# Finding the strain along [100] under uniaxial stress that gives Li4BrCl3 (Cmmm) a wanted mean nearest-neighbour distance

For Li4BrCl3 (Cmmm), we search for the strain along [100] under uniaxial stress that yields a mean nearest-neighbour distance of 2.6144 Å, allowing a deviation of 0.0010 Å. Each trial is a calculation with vdW-DF2 in SIESTA. The settings available for the runs are limited to -3, -2, -1 and 0 %.

The search opens with a run at 0 %, and the result is 2.6379 Å. The result up to this point is too high. It is known that stretching a crystal usually moves its atoms apart, so the setting has to be shifted accordingly, and with -2 % the calculation gives 2.6265 Å. Since the value moved toward the target but fell short, we go on to -3 % and obtain 2.6149 Å. This lies within the tolerance of the target, so the search ends here.